Which of 11 crystals that contain potassium has an elastic constant C33 of 15 GPa, within 2 GPa? The elastic constant C33 is calculated for one candidate at a time with PBE in GPAW.

For each candidate, the formation energy is already known from previous calculations and is listed below.

```
candidate         formation energy (eV/atom)
K6BiAs (P4/mmm)                       -0.315
K2Si2Pb2O7 (P-3)                      -2.086
RbKSn2O3 (R-3m)                       -1.428
KAg2PS4 (I-42m)                       -0.487
KNbO3 (R3m)                           -2.549
K5Ca2P3 (I4/mmm)                      -0.534
K2Na2PBr (P4mm)                       -0.769
K2TiF6 (P-3m1)                        -3.245
KSbS2 (R-3m)                          -0.701
KNa2PS4 (I-42m)                       -0.938
K2CdSiSe4 (I-4)                       -0.864
```

For crystals that contain potassium, earlier results indicate that the elastic constant C33 is mostly lower where the formation energy is higher. The search uses this to decide which candidate to try. Starting with K2Si2Pb2O7, the calculated elastic constant C33 is 57 GPa. The result is above the target. The search therefore moves to a crystal with a higher formation energy, RbKSn2O3 (-1.428 eV/atom), which gives 42 GPa. Since the value is too high, a candidate with a higher formation energy is chosen next. This is KNa2PS4, whose formation energy is -0.938 eV/atom, and its result is 26 GPa. The last two results, joined by a straight line, meet the target at a formation energy of about -0.601 eV/atom. Of the remaining crystals, K5Ca2P3 (-0.534 eV/atom) is closest. It gives 38 GPa. The result for K5Ca2P3 moved away from the target, against the rule of thumb, so the formation energy is not all that decides the outcome. The search continues. Because the value is too high, the search turns to K6BiAs, which has a higher formation energy (-0.315 eV/atom). The calculation gives 16 GPa. The search is complete after five runs, because this crystal matches the target within the tolerance.